On the dependence of the volume per atom of LiZnN (half-Heusler) on strain along [111] under uniaxial stress

This section determines the strain along [111] under uniaxial stress at which LiZnN (half-Heusler) attains a volume per atom of 9.531 Å³, within 0.005 Å³, using PET-OMat-S+D3(BJ) calculations carried out in UPET 0.3.1. Calculations are available at -1, -0.5, 0, +0.5 and +1 % and at no other settings.

The first run, at +0.5 %, gives 9.544 Å³.

So far the result is too high. It is known that stretching a crystal usually gives it more volume, and this points the search toward -0.5 %. The value there is 9.496 Å³.

A linear estimate from the last two results puts the target near +0.23 %. The closest setting that can be used is 0 %, where the result is 9.521 Å³.

Although the results for the neighbouring settings 0 % and +0.5 % enclose the target of 9.531 Å³, both remain outside the tolerance. The best of them is 0 %, which gives 9.521 Å³. By linear interpolation the target would be reached at about +0.22 %.